## Locating a crystal with a set product of resistivity and mean free path among crystals that contain manganese

Which of 13 crystals that contain manganese has a product of resistivity and mean free path of 7.5 ×10⁻¹⁶ Ω m², within 0.4 ×10⁻¹⁶ Ω m²? Candidates are run in turn with PBE in VASP.

Starting point: Fermi velocity per candidate, from earlier calculations.

| candidate | structure | mean Fermi velocity (×10⁵ m/s) |
|---|---|---|
| MnCoNiPt | P4mm | 1.9 |
| Mn2CoNi | P4/mmm | 2.7 |
| MnGa | CsCl type | 2.9 |
| Mn2CoPd | P-6m2 | 3.7 |
| MnCo2Ni | P4mm | 2.1 |
| MnPd2Sb | Heusler | 5.6 |
| MnRh2Ge | Heusler | 3.8 |
| MnAl | CsCl type | 2.6 |
| MnPt | P4/mmm | 6.0 |
| MnNiSb | half-Heusler | 7.9 |
| MnAuSb | half-Heusler | 4.5 |
| NbMnRu2 | Heusler | 3.4 |
| NbMn2Al | Heusler | 2.2 |

Among crystals that contain manganese, a higher Fermi velocity has mostly gone with a larger product of resistivity and mean free path in earlier results, and the search uses this to choose the next candidate.

1. Run 1: MnPd2Sb, 14.1 ×10⁻¹⁶ Ω m².
2. Too high. Moving to a lower Fermi velocity, NbMn2Al (2.2 ×10⁵ m/s) is calculated and yields 14.5 ×10⁻¹⁶ Ω m².
3. NbMn2Al deviates from the expected trend: its value moved away from the target. Fermi velocity alone does not determine the outcome. Continuing. Since the result is above target, MnCoNiPt is chosen for its lower Fermi velocity of 1.9 ×10⁵ m/s. It gives 7.1 ×10⁻¹⁶ Ω m².

That matches the target of 7.5 ×10⁻¹⁶ Ω m², so this crystal is the one sought. The search is complete after three runs.